At which strain along the line at right angles to a shortest lattice vector under uniaxial stress does the electron affinity of GeBi2Te4 (single layer) come to 4.274 eV, within 0.009 eV? This is determined by calculations with PBE in VASP. Calculations are restricted to the settings -1.6, -0.8, 0, +0.8 and +1.6 %.

A first run at 0 % gives a value of 4.231 eV. Too low. With one point the trend is unknown, so −1.6 % is tried next, giving 4.161 eV. Fitting a straight line to the last two results puts the target near +0.98 %. A run at +0.8 %, the nearest available setting, yields 4.279 eV. The search ends here, since the result is close enough to the target. Total: three runs.